# Crystals that contain tantalum: picking a crystal with the desired elastic constant C13

The target is an elastic constant C13 of 174 GPa, with a tolerance of 6 GPa, among 15 crystals that contain tantalum. Each candidate is calculated separately with SevenNet-0 in SevenNet. The formation energy of each candidate is already known from earlier calculations:

```
candidate   structure  formation energy (eV/atom)
Ta2Ru9W        P4/mmm                     -0.1666
TaWCN            P3m1                     -0.2934
LiTaO3            R3c                     -2.7481
HfTaSiC           R3m                     -0.7168
TaCo6Mo        P4/mmm                     -0.1272
TaMoC2         P4/mmm                     -0.2571
Sr2ScTaO6      P4/mmm                     -3.1864
TaCu2Rh        P4/mmm                     -0.0832
ScTaMnCo         P4mm                     -0.2740
Ta3Cu2         I4/mmm                      0.0251
TiTaPb2O6      P4/mmm                     -2.2434
TaNbMoP3           R3                     -0.8242
TaCo6Ge6       P6/mmm                     -0.2404
Li2Ta2PbO7     I4/mmm                     -2.4803
Li2TaSbO6         R-3                     -2.2101
```

The choice follows a trend seen in earlier results for crystals that contain tantalum: those with a higher formation energy mostly have a higher elastic constant C13 as well.

For TaMoC2, the first candidate, the result is 230 GPa.

Too high. The next candidate is HfTaSiC, whose formation energy is lower at -0.7168 eV/atom, and it gives 144 GPa.

From the last two results, the linear estimate is a formation energy of about -0.5564 eV/atom. Among those left, TaWCN is nearest with -0.2934 eV/atom. It gives 176 GPa.

That is within the tolerance, so this crystal is the one being looked for.